We're looking through 11 crystals that contain tellurium for a maximum instantaneous d-shell moment of 1.767 μB, with a tolerance of 0.040 μB. The maximum instantaneous d-shell moment of each candidate is calculated with PBEsol+DMFT in w2dynamics 1.1.5 on the bands of Quantum ESPRESSO 7.5 as we go. One thing to keep in mind is that the structures were relaxed beforehand with a different method, r2SCAN+D3(BJ). DMFT describes the paramagnet at 600 K.

We can write down the maximum lasting d-shell moment for each candidate, since earlier calculations already give it:

| candidate | max. lasting moment of a d shell (μB) |
|---|---|
| Ti2VTe2S4 (C2/m) | 2.0 |
| NbTe2 (Pa-3) | 1.3 |
| HfTiVTe2S4 (Cm) | 2.1 |
| Ti4Te5S3 (Cm) | 0.1 |
| Hf3TiTe8 (R-3m) | 0.2 |
| TiPtTe4 (P2/m) | 0.3 |
| ZrTiTe4 (P2/m) | 0.1 |
| PdTeSe (P3m1) | 0.0 |
| TiTe2 (P6_3/mmc) | 0.1 |
| VPt2Te3Se3 (P3m1) | 2.1 |
| TiTe3 (P2_1/m) | 0.0 |

We can lean on earlier results here. For crystals that contain tellurium, a larger maximum lasting d-shell moment mostly comes with a larger maximum instantaneous d-shell moment.

Starting with ZrTiTe4, we get a maximum instantaneous d-shell moment of 1.535 μB. The result lies below the target. The next candidate therefore has a larger maximum lasting d-shell moment, namely TiPtTe4 at 0.3 μB, and gives 1.549 μB. This undershoots. The search turns to NbTe2, whose maximum lasting d-shell moment is larger at 1.3 μB. The result is 2.099 μB. So this is where the search ends up after three runs. From the results so far and the rule we used to steer it, the crystal we want should have a maximum lasting d-shell moment between 0.3 μB and 1.3 μB, with 1.767 μB as the goal. None of the candidates we haven't tried yet falls inside that range. The closest result was for TiPtTe4, at 1.549 μB.